The task is to set the biaxial strain in the (001) plane so that the mean nearest-neighbour distance of WMo3 (P4/mmm) is 2.7052 Å, give or take 0.0010 Å. We use PBEsol calculations in GPAW 26.7.0. The runs are limited to -0.75, 0, +0.75 and +1.5 %.

We start at +1.5 %. The result is 2.7318 Å. The value so far is too high. We know that stretching a crystal usually moves its atoms apart. So the next run used +0.75 %. It gave 2.7226 Å. We draw a straight line through the last two results. It meets the target at about -0.67 %. So we run at -0.75 %, the closest available setting, and get 2.7050 Å. So the target of 2.7052 Å is met within the tolerance. It took three runs.